The target is an effective electron mass of 0.648 mₑ, with a tolerance of 0.010 mₑ, among 9 crystals of four elements. Each candidate is calculated in turn with vdW-DF-cx in SIESTA. The geometries come from an earlier relaxation with rev-vdW-DF2. Earlier calculations give the band gap for every candidate, as listed here.

```
candidate   structure  band gap (eV)
TaPb3PO8          R3m          2.731
W2Mo2Te7Se       P3m1          0.526
ScGe2SbTe5       P3m1          0.380
MgGe2Sn3O6       P4mm          1.298
VPb3PO8           R3m          3.053
WMoTe3S        Pmc2_1          0.612
Pb3AsPO8          R3m          2.965
NbPb3PO8          R3m          2.768
SnPbSeS            Pm          0.748
```

Within crystals of four elements, earlier results point to a larger effective electron mass for those with a larger band gap, in most cases. This serves as a guide in the search.

1. Starting with VPb3PO8, the calculation gives 1.030 mₑ.
2. That is too high, so a crystal with a smaller band gap comes next: MgGe2Sn3O6, with 1.298 eV. It gives 0.456 mₑ.
3. Too low. The search turns to TaPb3PO8, whose band gap of 2.731 eV is larger, and finds 0.641 mₑ.

Here the search is complete. This is the crystal that matches 0.648 mₑ.